# Finding the pressure that gives AlBN2 (Amm2) a desired lattice parameter c

The question here is at which pressure the lattice parameter c of AlBN2 (Amm2) reaches 15.0100 Å, within 0.0010 Å. Calculations with rVV10 in the unnamed plane-wave code are used to answer it. Calculations are available only at the following settings: 0, 0.5, 1 and 1.5 GPa.

Starting at 1.5 GPa, the result is 14.9950 Å. The value so far is too low. Since pressure usually shortens the lattice parameters, the next setting to try is 0.5 GPa, which gives 15.0065 Å.

Following a straight line through the previous two results leads to about 0.20 GPa, so the next run is at 0 GPa. It gives 15.0125 Å. No available setting reaches the target of 15.0100 Å within the tolerance. The neighbouring settings 0 GPa and 0.5 GPa give results on either side of the target, but both fall outside it. The closest is 0 GPa, with 15.0125 Å. A straight line between the two results would reach the target at about 0.21 GPa.

To summarise the procedure, the runs are set out below in the order in which they were carried out.

| pressure (GPa) | c (Å) |
|---|---|
| 1.5 | 14.9950 |
| 0.5 | 15.0065 |
| 0 | 15.0125 |